The question is at which strain along the line at right angles to a shortest lattice vector under uniaxial stress the electron affinity of BiSb5Te9 (single layer) reaches 4.141 eV, within 0.010 eV. I answered it with HSE06@PBE calculations in GPAW 26.7.0. The crystal structures had been relaxed beforehand with PBE, a different method from the one used here. The settings available to me are -2, -1, 0, +1 and +2 %, and nothing in between.

At 0 %, the first result is 4.197 eV.

That is too high. One run doesn't show which way to go, so I made a second one at +2 %. It gives 4.353 eV.

A straight line through the last two runs reaches the target at about −0.7 %. The nearest available setting is −1 %, which gives 4.141 eV.

That is within the tolerance, so the search stops here.